Among 14 crystals of space group I-4m2, one with a minimum direct gap of 2.8 eV is wanted, to within 0.1 eV. The minimum direct gap is obtained for each candidate in turn with PBE, using CP2K. The table below gives the mean nearest-neighbour distance of each candidate, taken from earlier calculations.

\begin{tabular}{lr}
\hline
candidate & mean nearest-neighbour distance (Å) \\
\hline
Al5SbAs2P2 & 2.46 \\
Al2InSb3 & 2.73 \\
Al2InAs3 & 2.52 \\
AlGa4N5 & 1.96 \\
Cd3Te2S & 2.74 \\
LuTaO4 & 2.01 \\
Si4PbC5 & 1.95 \\
SnSiO4 & 1.85 \\
Sc2GeTe2S2 & 2.69 \\
YTaSi2O8 & 1.73 \\
YNbO4 & 2.03 \\
Al2GaP2N & 2.18 \\
Mg3SeS2 & 2.51 \\
MgCd2S3 & 2.54 \\
\hline
\end{tabular}

Among crystals of space group I-4m2, a larger mean nearest-neighbour distance has mostly gone with a smaller minimum direct gap in earlier results, and the choice of candidates is guided by this.

For Al2InAs3, the first candidate, the minimum direct gap comes out at 0.8 eV. The value is too low. A crystal with a smaller mean nearest-neighbour distance is taken next, SnSiO4 (1.85 Å), and gives 2.2 eV. Since the result falls short of the target, YTaSi2O8 is chosen next for its smaller mean nearest-neighbour distance of 1.73 Å. Its value is 3.5 eV. The search was closed after three runs without a match. On the results so far and the rule guiding the search, the crystal sought should have a mean nearest-neighbour distance between 1.73 Å and 1.85 Å, yet none of the untried candidates falls within that interval. The closest value found was that of SnSiO4, at 2.2 eV.